Question: at what biaxial strain in the plane normal to [001] does the energy above the undeformed crystal of Au (fcc) reach 1.5 meV/atom, within 0.2 meV/atom? I answered this with r2SCAN calculations in the unnamed plane-wave code. Only +0.5, +1, +1.5, +2, +2.5 and +3 % can be run, and nothing in between.

First run, at +1 %: 0.4 meV/atom. Current result: too low. The energy rises as the crystal is deformed further, so the correction points one way, and +2.5 % is the next run. It gives 2.5 meV/atom.

The target is bracketed by +1 % and +2.5 %. At +2 %, between the two, the result is 1.6 meV/atom. The target was 1.5 meV/atom, and this result is within the tolerance, which ends the search.